Among 13 crystals that contain zinc, we look for a minimum direct gap of 2.728 eV, to within 0.200 eV, running HSE06 in VASP for one candidate after another. Geometries come from an earlier relaxation with r2SCAN. Each candidate's mean atomic mass is known in advance and listed below.

| candidate | structure | mean atomic mass (u) |
|---|---|---|
| ZnHgTeS | Pmm2 | 106.4 |
| Li2ZnGeTe2Se2 | P1 | 70.6 |
| ZnCu2SiS4 | I-4 | 43.6 |
| MgZnO2 | Pmmn | 30.4 |
| Zn3SeS2 | Cm | 56.5 |
| Mg6ZnO7 | I4/mmm | 23.1 |
| MgZn5Te6 | Pmm2 | 93.1 |
| Zn6SeS5 | P3m1 | 52.6 |
| Zn2TeSe | R3m | 84.3 |
| ZnCdHgTe3 | Imm2 | 126.9 |
| Cs2ZrZn3F12 | R-3m | 43.4 |
| Mg2Zn2CdS5 | I-4m2 | 45.2 |
| Mg4ZnO5 | I4/mmm | 24.3 |

The choice is guided by earlier results for crystals that contain zinc: where the mean atomic mass is higher, the minimum direct gap is mostly smaller. The first candidate is ZnHgTeS, and its minimum direct gap comes out as 0.615 eV. With the value too low, Zn3SeS2 is tried next for its lower mean atomic mass of 56.5 u. Result: 2.897 eV. With a result matching 2.728 eV, this crystal is the one looked for. It took two runs.